Using VASP 6.6.1 with PBE+D3(BJ), I determine at which strain along [010] under uniaxial stress the transverse strain of Sn4Se3S5 (Cm) is -0.722 %, to within 0.100 %. The set of settings I can compute is fixed to -3, -1.5, +1.5 and +3 %, and no other setting can be checked.

The first run, at +3 %, gives -0.965 %. So far the value is too low. It is known that a crystal that is stretched in one direction usually shrinks across it. I therefore choose -1.5 % as the next setting and obtain 0.441 %. With the target between the values at -1.5 % and +3 %, the next run is at +1.5 %. It yields -0.464 %. I stop here with no setting inside the tolerance. The results for the adjacent settings +1.5 % and +3 % lie on either side of -0.722 %. Of these, +3 % comes closer, at -0.965 %. Interpolating linearly between them, I would expect the target at about +2.3 %.